The question here is which of 13 films with (100) faces that contain molybdenum has a surface energy of 2.880 J/m², within 0.050 J/m². I calculated the surface energy for one candidate at a time with PET-MAD-S 1.6 in UPET.

I list below the mean nearest-neighbour distance of the candidates, as known from earlier calculations.

```
candidate       crystal structure    film  mean nearest-neighbour distance (Å)
TiRuMo2N2(100)               Imm2   6.3 Å                                2.076
TiMoSi2(100)               Pmn2_1   5.9 Å                                2.441
NbMo2(100)                   Fmmm   8.0 Å                                2.590
IrMo(100)                    Pmma  13.4 Å                                2.643
Nb2Mo3(100)                  C2/m  13.1 Å                                2.648
MoGe2(100)                   Pnma  12.6 Å                                2.579
Ga5Mo2(100)                P4/mbm  13.7 Å                                2.612
RuMoN2(100)                  Pnnm   7.4 Å                                1.987
WMoC(100)                   I-4m2   4.3 Å                                2.125
NbMo(100)                    Cmmm   6.5 Å                                2.658
WMoN2(100)                   Pnnm   9.8 Å                                2.107
Ti2Mo3(100)                  C2/m   6.3 Å                                2.590
TiMoN(100)                  I-4m2   8.5 Å                                2.061
```

Earlier results for films with (100) faces that contain molybdenum show that those with a larger mean nearest-neighbour distance mostly have a higher surface energy, and I used this to guide the choice.

1. A first calculation for TiMoSi2(100) gave 1.935 J/m².
2. With the result too low, a larger mean nearest-neighbour distance was called for, and NbMo(100) (2.658 Å) came next, giving 2.999 J/m².
3. A straight line through the last two results put the target at a mean nearest-neighbour distance of about 2.634 Å. Of the remaining candidates, IrMo(100) came nearest (2.643 Å) and gave 2.818 J/m².
4. This is too low, so I turned to a crystal with a larger mean nearest-neighbour distance: Nb2Mo3(100), whose mean nearest-neighbour distance is 2.648 Å. It gave 2.894 J/m².

With this result inside the tolerance, this crystal is the one sought, found after four runs.